This section searches 13 crystals of space group P-4m2 for a formation energy of −2.317 eV/atom ± 0.100 eV/atom. Calculations use revPBE in SIESTA, one candidate at a time.

For each candidate, the volume per atom from earlier calculations is listed below.

```
candidate    volume per atom (Å³)
HfSnO4                       12.0
Al2Ni2CuIr                   15.6
CoNi3PdPt3                   13.6
ScInN2                       15.7
Ba3Sr3Sn2S2                  40.6
Al2PN                        15.3
ZrHfO4                       11.7
HfTiO4                       11.0
ZrHfN2F2                     11.9
Ge3C                         18.3
InAlN2                       13.4
SiGe3                        24.0
HfTaO4                       11.2
```

Earlier results for crystals of space group P-4m2 show that those with a larger volume per atom mostly have a higher formation energy. This guides the choice of candidates.

For InAlN2, the first candidate, the calculation gives −0.570 eV/atom. Too high. Next candidate with a smaller volume per atom: HfTiO4 (11.0 Å³), result −3.060 eV/atom. Linear estimate from the last two results: volume per atom ≈ 11.7 Å³. Nearest remaining candidate: ZrHfO4 (11.7 Å³), result −3.332 eV/atom. With ZrHfO4, the search moved away from the target, showing that volume per atom is not all that counts. Since the value is below the target, HfSnO4 is chosen for its larger volume per atom (12.0 Å³). Result: −2.307 eV/atom. This crystal is the one that was looked for.